Target: a bulk modulus of 150 GPa, within 4 GPa. Candidates: 15 crystals that contain cadmium. Method: LDA in the unnamed plane-wave code, one candidate per run.

Earlier calculations give the formation energy of each candidate:

```
candidate      structure  formation energy (eV/atom)
MgZn4CdSe6          P3m1                       -0.72
ZnCd2Te2Se          Imm2                       -0.42
Zn5CdO6             P3m1                       -1.57
ZnCd3Te2Se2         Cmm2                       -0.45
Sc2CdSnO6          P-6m2                       -2.51
Mg2ZnCd2HgTe6         C2                       -0.48
V2Cd2O7             C2/m                       -2.19
Cd6TeSe3S2          P3m1                       -0.54
Mg2ZnCdO4           P3m1                       -2.15
Zn5CdS2O4           P3m1                       -1.22
Zn2Cd2TeSe3          R3m                       -0.47
Zn5CdS5O            P3m1                       -0.90
MgZn3Cd2Se6         P31m                       -0.69
Al3Cd              P-6m2                        0.06
ScInCdO4             R3m                       -2.34
```

For crystals that contain cadmium, earlier results link a higher formation energy to a lower bulk modulus in most cases. Candidates are chosen with this in mind.

First, MgZn4CdSe6 is calculated. Result: 64 GPa. Too low. A crystal with a lower formation energy is chosen, Sc2CdSnO6 (-2.51 eV/atom), and gives 150 GPa. With this result inside the tolerance, the crystal is identified and the search is complete after two runs.